**Control of the in-plane stress of IrWO6 (P4/mmm) through the biaxial strain in the (100) plane**

To find the biaxial strain in the (100) plane that gives IrWO6 (P4/mmm) an in-plane stress of 2.06 GPa within 0.40 GPa, I ran a series of PBE calculations with GPAW. I could run the calculations only at the following settings: -1, -0.5, +0.5 and +1 %.

My first calculation was made at −1 % and gave −4.12 GPa. It is known that more stretching needs more tensile stress. Because the current value was too low, this pointed to −0.5 % as the next setting, and the run there gave −2.02 GPa. A straight line through the last two runs reaches the target at about +0.47 %. The nearest available setting is +0.5 %, and it gave 1.95 GPa. Since this value lies within the tolerance, no further runs were needed, and the search took three runs in total.